**Search for the pressure at which GaIn3Se3S (P3m1) reaches a set volume per atom**

At which pressure does the volume per atom of GaIn3Se3S (P3m1) come to 24.9 Å³, within 0.1 Å³? I settle this with r2SCAN+D3(BJ) calculations in VASP 6.6.1. My calculations are restricted to the settings 0, 1, 2 and 4 GPa, so I cannot evaluate any value in between.

Run 1 is at 0 GPa. It gives 27.5 Å³. So far the value is too high. It is known that pressure lowers the volume per atom. I therefore choose 1 GPa as the next setting and obtain 26.6 Å³. A straight line through the last two runs reaches the target at about 2.9 GPa. The nearest available setting is 2 GPa, which gives 26.0 Å³. Drawing a straight line through the last two runs puts the target at roughly 3.8 GPa. I take 4 GPa, the nearest available, and get 24.9 Å³. This is within the tolerance, so I stop here.